The task is set for Zr6AlSb (C2/m). At which biaxial strain in the (001) plane does its strain normal to the plane come to -2.52 %, within 0.30 %? Calculations with SevenNet-l3i5 in SevenNet 0.13.0 are used to answer this. Runs are possible only at -2, -1, +1 and +2 %.

The first run is made at -2 %. It gives 2.99 %. The present value is too high. The side to search is set by a known relation: a crystal that is stretched in a plane usually gets thinner across it. Accordingly -1 % is used. It yields 1.47 %.

A straight line through the last two runs reaches the target at about +1.6 %. The nearest available setting is +2 %. It gives -2.72 %. This lies within the tolerance of the target. The search is finished after three runs.